### Searching crystals that contain carbon for a wanted density

The question is which of 11 crystals that contain carbon has a density of 6.18 g/cm³, to within 0.20 g/cm³. To answer it, we calculate the density candidate by candidate, using PBE in VASP.

For every candidate, the mean atomic mass is known in advance:

\begin{tabular}{lrr}
\hline
candidate & structure & mean atomic mass (u) \\
\hline
Si3B2C2 & R-3m & 18.56 \\
Zr2SiC & P4/mmm & 55.64 \\
SiC3 & R-3m & 16.03 \\
B3C2 & I4/mmm & 11.29 \\
MoSb2C3 & P6/mmm & 62.58 \\
PtC & CsCl type & 103.55 \\
Al2C & I4/mmm & 21.99 \\
MgC & P4/mmm & 18.16 \\
Sc3C & Fm-3m & 36.72 \\
Zn4C & P-43m & 54.71 \\
TaC2 & P4/mmm & 68.32 \\
\hline
\end{tabular}

Earlier results tell us something useful about crystals that contain carbon: when the mean atomic mass is higher, the density is mostly higher as well. This guides which candidate we pick. We start with MgC. Its density comes out as 2.75 g/cm³. That is too low, so next we try a crystal with a higher mean atomic mass: Sc3C, whose mean atomic mass is 36.72 u. It gives 3.65 g/cm³. Too low. So we look for a higher mean atomic mass and choose Zr2SiC, at 55.64 u. Its result is 6.11 g/cm³. We have found our crystal, so the search is finished.